The question is which of 9 crystals of space group C2/m has a volume per atom of 14.374 Å³, within 0.700 Å³. The volume per atom is calculated with r2SCAN in VASP, one candidate at a time. The table below gives the known mean atomic mass of each candidate.

```
candidate	mean atomic mass (u)
Ti3SiO8	25.0
Cd4Te3Se	113.9
Ge4Sn	81.8
Pb4Te3Se	161.3
Zn2Al5	38.0
Sc5Al3N8	26.1
CuAg	85.7
Al8Mo3	45.8
WSnTeSe3	111.2
```

For crystals of space group C2/m, previous results suggest that the mean atomic mass and the volume per atom tend to rise together. So a candidate with a higher mean atomic mass is likely to have a larger volume per atom as well.

First up is Pb4Te3Se, with a volume per atom of 33.439 Å³. The result is above the target, so I moved to a crystal with a lower mean atomic mass, namely Al8Mo3 (45.8 u). That gives 14.894 Å³. So this crystal is the one, found after two runs.